Matching a wanted mean nearest-neighbour distance within crystals that contain aluminium

This section looks for a mean nearest-neighbour distance of 2.6473 Å, within 0.0300 Å, among 16 crystals that contain aluminium. We compute the mean nearest-neighbour distance of each candidate separately, with PBEsol+D3 in GPAW.

The known mean atomic mass of the candidates is as follows.

| candidate | structure | mean atomic mass (u) |
|---|---|---|
| AlInO3 | R3c | 37.96 |
| AlGa3Sb4 | P3m1 | 90.40 |
| GaAlAs2 | Pmn2_1 | 61.64 |
| AlIn2Sb2P | I-4m2 | 88.52 |
| BaAl4 | I4/mmm | 49.05 |
| Zn3Al3SbAs2Se3 | Cm | 65.47 |
| ZnAl2S4 | spinel | 35.37 |
| Al2Ga4As5P | P1 | 61.54 |
| Al3AsP2 | P3m1 | 36.30 |
| Al5GaN6 | P3m1 | 24.06 |
| AlIn2AsP2 | Imm2 | 65.58 |
| GaAlSb2 | P-4m2 | 85.06 |
| AlP | zinc blende | 28.98 |
| Al3GaH12 | R-3m | 10.17 |
| AlInAs2 | P-4m2 | 72.91 |
| Al3Ga3As2P4 | Cm | 46.99 |

Earlier work on crystals that contain aluminium shows a trend. A higher mean atomic mass mostly comes with a larger mean nearest-neighbour distance. The next candidate is chosen with this in mind. The first candidate is Al3Ga3As2P4. Its mean nearest-neighbour distance comes out at 2.3757 Å. Too low. The next candidate should have a higher mean atomic mass. AlInAs2, at 72.91 u, gives 2.4969 Å. Since the result is too low, GaAlSb2 comes next. Its mean atomic mass of 85.06 u is higher. The calculation gives 2.6413 Å. This is the crystal that was sought.